Search over pressure for a target volume per atom of AlGaCO (P3m1)

The aim was to find the pressure at which the volume per atom of AlGaCO (P3m1) reached 10.698 Å³, within 0.060 Å³. Each run was a PBEsol calculation in VASP. Only 0, 5, 10, 15 and 20 GPa were available as settings for the runs.

The first calculation was done at 0 GPa and gave 11.968 Å³. The value so far was too high. Since pressure lowers the volume per atom, the next run used 5 GPa, which gave 11.585 Å³. The straight line through the two latest points met the target at about 16.6 GPa. At 15 GPa, the nearest available setting, the result was 10.962 Å³. A straight line through the last two runs reached the target at about 19.2 GPa. The nearest available setting was 20 GPa, which gave 10.700 Å³. That value was close enough to 10.698 Å³, and the search stopped there, having taken four runs.

All runs described above are listed below in the order in which they were carried out.

```
pressure (GPa)  volume per atom (Å³)
0                             11.968
5                             11.585
15                            10.962
20                            10.700
```